# Finding the strain along [0001] under uniaxial stress at which V2W3N5 (P-6m2) reaches a given density

Using PET-MAD-S 1.6 in UPET 0.3.1, we search for the strain along [0001] under uniaxial stress at which the density of V2W3N5 (P-6m2) lies within 0.01 g/cm³ of 12.42 g/cm³. The setting cannot be varied freely here, because results can be obtained at -1.2, 0, +1.2 and +2.4 % and at no other values.

Our first run is made at 0 %, and it gives 12.59 g/cm³.

At this stage the value is too high. It is known that stretching a crystal usually lowers its density, and so the setting +1.2 % should bring the value closer to the target. The run gives 12.51 g/cm³.

If the last two results are joined by a straight line, the target falls at about +2.5 %. We calculate at +2.4 %, the available setting nearest to it, and get 12.42 g/cm³.

This is within the tolerance of the target, so the search ends here.

The table below lists all the runs described above, in the order in which they were made.

| strain (%) | density (g/cm³) |
|---|---|
| 0 | 12.59 |
| 1.2 | 12.51 |
| 2.4 | 12.42 |